We determine, with PBEsol in VASP 6.6.1, the share of C replaced by N at which ZrC (rock salt) attains a bulk modulus of 246.6 GPa to within 2.0 GPa. The accessible settings are restricted to 0, 25, 50, 75 and 100 %.

We begin at 75 % and obtain 262.2 GPa. The result lies above the target. To find the direction, we calculate at 50 % and obtain 253.8 GPa. From a straight line through the last two points, the target lies near 29 %. The run at 25 %, closest to it, yields 245.4 GPa. This is within tolerance, and the search ends.